At which pressure does the lattice parameter c of NbPbNO2 (P4/mmm) come to 4.1072 Å, within 0.0030 Å? To answer this, MACE-MPA-0 calculations are run in MACE 0.3.16 at several settings. Calculations are possible at 0, 3, 6 and 12 GPa. Settings in between these values are not covered.

At 0 GPa, the first calculation gives 4.1419 Å.

So far the value is too high. It is known that pressure usually shortens the lattice parameters, and this points to 3 GPa as the next setting. The run there returns 4.1243 Å.

The last two results define a straight line that reaches the target at about 5.9 GPa. Since the closest setting available is 6 GPa, the next run uses it and gives 4.1073 Å.

This value matches 4.1072 Å within the tolerance, which ends the search.